For In2SiGeO7 (Cm), the biaxial strain in the (001) plane is sought that brings the volume per atom to 12.804 Å³, within 0.020 Å³, using SevenNet-0 calculations in SevenNet. No setting other than -2, -1, 0, +1 and +2 % can be run.

The first run, at 0 %, gives 12.930 Å³. It is known that stretching a crystal usually gives it more volume. The value so far is too high, so the search continues with -2 %, which yields 12.690 Å³. The linear estimate from the last two runs is about -1.0 %. The closest setting available is -1 %, which gives 12.812 Å³. The result lies close enough to 12.804 Å³, within the tolerance, and the search is complete.